Among 10 crystals that contain silver, a crystal with a maximum zone-centre phonon frequency without LO shift of 173.29 cm⁻¹ (tolerance 6.00 cm⁻¹) is sought. Candidates are calculated one after the other with PET-OMAD-S using UPET. The candidates are listed below together with their known mean atomic mass.

```
candidate	mean atomic mass (u)
Ag3Hg3Sn2 (Pmm2)	145.35
Ca2AgPd2 (Immm)	80.17
CaLaAg4Ge4 (C2/m)	90.10
InAg5SnSb (Pmm2)	111.83
MgCuAg (Imma)	65.24
CsKLaAgCl6 (F-43m)	63.15
TaAg3 (Cu3Au type)	126.14
Zr4AgAu (P4/mmm)	111.62
Ag5PdSn2 (Pmm2)	110.40
Ag4Au (R-3m)	125.69
```

The choice is guided by earlier results for crystals that contain silver, in which the maximum zone-centre phonon frequency without LO shift is mostly lower where the mean atomic mass is higher.

The search is begun with InAg5SnSb, for which 143.92 cm⁻¹ is obtained. As the value lies below the target, CaLaAg4Ge4 is selected, having a lower mean atomic mass of 90.10 u. It gives 257.28 cm⁻¹. By a straight line through the last two points, the target lies near a mean atomic mass of 106.20 u. Ag5PdSn2, with 110.40 u, comes closest and gives 172.66 cm⁻¹. The crystal looked for is thus identified, its result matching the target of 173.29 cm⁻¹.